This page records a search among 12 crystals that contain oxygen for a maximum zone-centre phonon frequency without LO shift of 706.1 cm⁻¹ (tolerance 10.0 cm⁻¹). Calculations were done one by one with revPBE+D3(BJ) in CP2K.

I collected the mean nearest-neighbour distance of the candidates from earlier calculations in this table:

| candidate | mean nearest-neighbour distance (Å) |
|---|---|
| LuAl2GaO6 (R3) | 1.919 |
| RbAgO (P4/nmm) | 2.268 |
| BiClO (P4/nmm) | 2.592 |
| ZnO (wurtzite) | 1.991 |
| In2O (Pn-3m) | 2.205 |
| CaSeO4 (F-43m) | 1.912 |
| SnO (P4/nmm) | 2.263 |
| AgIO4 (I-42m) | 1.960 |
| SiGeSn2O8 (P2/m) | 1.893 |
| AlGaIn2O6 (P-6m2) | 1.973 |
| Ag2O (Pn-3m) | 2.062 |
| Al2GaInO6 (R3) | 1.913 |

The choice follows a trend seen earlier among crystals that contain oxygen, where a larger mean nearest-neighbour distance mostly goes with a lower maximum zone-centre phonon frequency without LO shift.

First candidate: SnO, with 524.2 cm⁻¹. Since the result is below the target, I picked ZnO, with a smaller mean nearest-neighbour distance of 1.991 Å. Its result is 546.6 cm⁻¹. Below the target, so I went to a smaller mean nearest-neighbour distance. SiGeSn2O8 (1.893 Å) gives 840.1 cm⁻¹. A straight line through the last two results puts the target at a mean nearest-neighbour distance of about 1.938 Å. The nearest candidate left is LuAl2GaO6 (1.919 Å), and it gives 703.8 cm⁻¹. That matches the target of 706.1 cm⁻¹ within the tolerance, so this crystal is the one, found after four runs.